Goal: among 12 films with (11-20) faces that contain sulfur, find one with a surface energy of 0.478 J/m² within 0.020 J/m². Each candidate is calculated in turn with PET-MAD-S 1.6+D3(BJ) using UPET. Known values of the mean nearest-neighbour distance, from earlier calculations, for each candidate:

| candidate | crystal structure | film | mean nearest-neighbour distance (Å) |
|---|---|---|---|
| NaS(11-20) | P6_3/mmc | 8.9 Å | 2.451 |
| Cd2SeS(11-20) | P3m1 | 8.6 Å | 2.515 |
| ZnCd2SeS2(11-20) | P3m1 | 4.1 Å | 2.374 |
| CdZnS2(11-20) | R3m | 7.9 Å | 2.331 |
| ZnGaPS(11-20) | R3m | 3.8 Å | 2.269 |
| In2CS(11-20) | P3m1 | 7.6 Å | 2.238 |
| Al2CS(11-20) | R3m | 3.4 Å | 1.998 |
| KBiS2(11-20) | R-3m | 6.1 Å | 2.848 |
| Ga2S3(11-20) | R-3c | 6.2 Å | 2.288 |
| Cd3TeSeS(11-20) | P3m1 | 8.8 Å | 2.576 |
| Sr2SO(11-20) | R-3m | 4.0 Å | 2.449 |
| Zn2Cd3Se2S3(11-20) | R3m | 4.0 Å | 2.370 |

Earlier results for films with (11-20) faces that contain sulfur show that those with a larger mean nearest-neighbour distance mostly have a lower surface energy. This guides the choice.

First up: ZnGaPS(11-20), with a surface energy of 0.731 J/m².

That is too high, so a crystal with a larger mean nearest-neighbour distance is next: Cd3TeSeS(11-20), whose mean nearest-neighbour distance is 2.576 Å. It gives 0.410 J/m².

Drawing a straight line through the last two points suggests a mean nearest-neighbour distance of roughly 2.511 Å, so Cd2SeS(11-20) (2.515 Å) is next. It gives 0.466 J/m².

This is the crystal that was looked for. It meets 0.478 J/m², and the search needed three runs.